The biaxial strain in the (0001) plane is varied until the mean nearest-neighbour distance of WS2 (P6_3/mmc) comes to 2.427 Å, within 0.001 Å. The runs use optB88-vdW in CP2K. The search is limited to the settings 0, +1.2, +2.4 and +3.6 %, since runs are possible there and nowhere else.

The search starts at +2.4 %. The result is 2.445 Å. So far the result is too high. It is known that stretching a crystal usually moves its atoms apart. This points to +1.2 % as the next setting, which gives 2.436 Å.

A straight line through the last two points crosses the target at about 0.0 %. Of the available settings, 0 % is nearest. It gives 2.427 Å. At 0 % the 2.427 Å target is reached, with 2.427 Å. That took three runs.